### Finding the share of Si replaced by Sn that gives SiGe (zinc blende) the desired lattice parameter a

The search described below seeks the share of Si replaced by Sn at which SiGe (zinc blende) has a lattice parameter a of 5.52 Å, within 0.03 Å, with every run done with SOGGA11 in VASP 6.6.1. Runs are available at 0, 25, 50, 75 and 100 % and at no other settings, which means the setting in question can only be one of these.

The initial run is made at 25 % and gives 5.68 Å. As the result is too high and the direction of change is not yet known, the next run is placed at 50 %, which yields 5.82 Å. Since the result moved away from the target, the search turns to the other side, at 0 %, where the value is 5.54 Å. This lies within the tolerance, so the search ends here after three runs.